The goal is the pressure that brings the density of HfTiSnPbO6 (F-43m) to 8.32 g/cm³, with a tolerance of 0.02 g/cm³. The runs use PBEsol in GPAW. We can run calculations only at 0, 3, 6 and 9 GPa.

Starting at 3 GPa, the calculation gives 8.46 g/cm³. Because pressure raises the density, a result that is too high points to 0 GPa as the next setting. That run gives 8.33 g/cm³. The result matches the target of 8.32 g/cm³ within the tolerance, and the search stops after two runs.